Finding the pressure that gives K2Br3 (R-3c) a chosen volume per atom

At what pressure does the volume per atom of K2Br3 (R-3c) reach 31.27 Å³, within 0.50 Å³? We answer this with calculations using r2SCAN in the unnamed code. Only the following settings are available for runs: 0, 2, 4, 6 and 8 GPa.

The first run, at 4 GPa, gives 29.09 Å³. Here pressure lowers the volume per atom. With the value so far too low, that places the next run at 0 GPa, and the result there is 35.77 Å³. A straight line through the last two runs reaches the target at about 2.7 GPa. The nearest available setting is 2 GPa, which gives 31.43 Å³. The value falls within the tolerance, so no further runs are needed. In all, the search took three runs.